**Identification of a crystal with the required electron affinity among sheets that contain aluminium**

From 12 sheets that contain aluminium, a crystal with an electron affinity of 2.3 eV, within 0.1 eV, is to be found. Candidates are calculated singly with rev-vdW-DF2 in VASP 6.6.1.

From previous calculations, the band gap is available for each candidate. These values are given below.

| candidate | form | band gap (eV) |
|---|---|---|
| AlClO | 2 layers | 5.72 |
| AlSe | 5 layers | 1.30 |
| AlPN2 | 2 layers | 1.52 |
| Al2Ge2S5 | single layer | 0.15 |
| Mg2Al2Se5 | single layer | 1.32 |
| AlCl3 | 2 layers | 5.27 |
| Cr3AlCl4O4 | single layer | 0.88 |
| AlHO2 | 5 layers | 4.13 |
| Al2InTlBr8 | single layer | 2.36 |
| AlIn2Se3 | single layer | 1.85 |
| AlTlBr4 | 2 layers | 2.59 |
| ScAlCl6 | 2 layers | 3.75 |

For sheets that contain aluminium, earlier calculations indicate that the electron affinity is mostly smaller where the band gap is larger. Candidates are selected with this in mind.

1. AlIn2Se3 is calculated first, giving 4.3 eV.
2. The result is too high. AlCl3, whose band gap is larger at 5.27 eV, follows and gives 2.7 eV.
3. Since the value is too high, AlClO is calculated next for its larger band gap of 5.72 eV. The result is 2.3 eV.

The search among the crystals ends here, since this one fulfils the condition.